Search for the share of S replaced by O that brings the electronic permittivity of Li2S (antifluorite) to 3.142, within 0.080. The values are calculated with PBEsol in VASP. The set of possible settings is fixed. It consists of 0, 25, 50, 75 and 100 %.

First run: 50 %, giving 3.663. The result exceeds the target. To find the direction, a second run is made at 25 %. Result: 3.870. The step went the wrong way. At 75 %, on the opposite side, the value is 3.353. A straight line through the last two runs reaches the target at about 95 %. The nearest available setting is 100 %. It gives 2.956. Neighbouring settings 75 % and 100 % bracket the target 3.142. Both results miss the tolerance. So no available setting works. The nearest result belongs to 100 %: 2.956. Interpolating linearly gives about 88 %.